From a pool of 12 crystals of space group C2 that contain gold, one candidate at a time is calculated with PBEsol in GPAW, with the goal of finding a formation energy of -0.16 eV/atom to within 0.01 eV/atom.

Earlier calculations provide the volume per atom for every candidate, as summarised in the following table.

| candidate | volume per atom (Å³) |
|---|---|
| Cu3Au2Sn | 15.16 |
| In2AgAuSn6 | 24.68 |
| In2CuAuSn6 | 23.83 |
| AuAsP2S7 | 23.46 |
| InAu4Sn | 19.36 |
| GaInAu4 | 18.19 |
| In4CuAuSn4 | 23.59 |
| AuAsP2O7 | 12.88 |
| In2CoAuSn6 | 22.94 |
| Ga3Au2Pt | 17.55 |
| CdAu10Sn | 17.79 |
| AuAsP2Se7 | 26.49 |

In the case of crystals of space group C2 that contain gold, earlier work shows that a larger volume per atom is largely associated with a higher formation energy, and the search is steered accordingly.

The initial calculation, for AuAsP2Se7, returns a formation energy of 0.08 eV/atom. Since the result lies above the target, the next candidate should have a smaller volume per atom. The choice is In2CuAuSn6 (23.83 Å³), giving -0.07 eV/atom. The last two results, joined by a straight line, point to a volume per atom of about 22.23 Å³. Among the candidates left, In2CoAuSn6 is nearest, with 22.94 Å³, and gives -0.12 eV/atom. With the value too high, a smaller volume per atom is sought, and InAu4Sn (19.36 Å³) is selected. It returns -0.12 eV/atom. The result is above the target, so GaInAu4, with a smaller volume per atom of 18.19 Å³, is calculated next and gives -0.16 eV/atom. Agreement with -0.16 eV/atom is achieved within the tolerance, identifying this crystal as the one sought.